This section looks at the lattice parameter a of GeSnSeS (R3m). We look for the pressure where it equals 3.844 Å, within 0.007 Å. All runs use PBEsol in the unnamed plane-wave code. The runs are limited to 0, 2, 4 and 8 GPa.

At 0 GPa, the first run gives 3.980 Å. It is known that pressure usually shortens the lattice parameters. The current value is too high, so the next setting was 4 GPa. This run gave 3.910 Å.

The last two runs give a linear estimate of about 7.8 GPa. The nearest available setting is 8 GPa. It gives 3.846 Å. So the target of 3.844 Å is met within the tolerance. It took three runs.